We look for the biaxial strain in the (001) plane that brings the density of CuBiSeCl2 (Cmcm) to 6.00 g/cm³, within 0.01 g/cm³, using r2SCAN+D3(BJ) calculations in VASP 6.6.1. Runs are possible only at the following settings: 0, +0.8, +1.6 and +2.4 %.

First run: 0 %, giving 6.20 g/cm³. The result so far is too high. As stretching a crystal usually lowers its density, the search moves to +1.6 %, which yields 6.07 g/cm³.

A straight line through the last two runs reaches the target at about +2.46 %. The nearest available setting is +2.4 %, which gives 6.00 g/cm³. This matches the target of 6.00 g/cm³ within the tolerance, so the search ends after three runs.

The table lists every run, in order of execution.

| strain (%) | density (g/cm³) |
|---|---|
| 0 | 6.20 |
| 1.6 | 6.07 |
| 2.4 | 6.00 |